# A crystal with a chosen minimum optical phonon frequency from among crystals of space group P-42m

The task is to find one of 14 crystals of space group P-42m whose minimum optical phonon frequency is 60.7 cm⁻¹, within 8.0 cm⁻¹. The minimum optical phonon frequency is obtained from calculations with PBEsol in VASP 6.6.1, made for a single candidate at a time. Each candidate's mean atomic mass is known beforehand, as the following table shows.

```
candidate   mean atomic mass (u)
AlGaB2As4                  52.25
Cd4Te2SeS                 101.98
ZrHf3O8                    62.89
Ga4SbAsP2                  67.19
ZnGa6SiN8                  38.99
YAlGa2N4                   38.92
Ga4SbAs2P                  72.68
ScAlB2N4                   18.70
Al2GaInN4                  36.82
Al2InBN4                   29.45
AlGa2InAs4                 72.62
Y2ScAlN4                   38.22
AlGaB2N4                   21.79
CaAl2Te4                   86.35
```

Earlier results for crystals of space group P-42m show that those with a higher mean atomic mass mostly have a lower minimum optical phonon frequency. This guides the choice among the candidates.

A first calculation, for Al2InBN4, gives 206.2 cm⁻¹. As the last result is too high, we move to Ga4SbAs2P, whose mean atomic mass is higher at 72.68 u, and obtain 66.0 cm⁻¹. This meets the target 60.7 cm⁻¹ within the tolerance, and the search among the crystals concludes after two runs.